Sought here is the thickness of a film with (100) faces at which WSiGe (C2/m) attains a density of states near the Fermi level of 0.67 states/eV per atom, within 0.02 states/eV per atom, as calculated with PBEsol in GPAW. Calculations can only be run at 4, 8, 12 and 16 Å.

The first run, at 16 Å, gives 0.52 states/eV per atom. A value that is too low, from a first run at an extreme setting, leaves settings on one side only. Next in line was 8 Å, which gave 0.68 states/eV per atom. That is close enough to 0.67 states/eV per atom, so the search stops after two runs.